This study seeks the pressure that brings the minimum direct gap of SiO2 (P3_121) to 6.04 eV, within 0.02 eV, by means of PBEsol calculations with the unnamed plane-wave code. In the present work, only the settings -2, -1, 0, 3 and 30 GPa were accessible to calculation.

The search starts at -1 GPa and returns 5.98 eV. The first value is below the target, and a single point cannot show the trend. A run at 0 GPa therefore follows, giving 6.03 eV. This value lies within the tolerance, and the search therefore ends after two runs.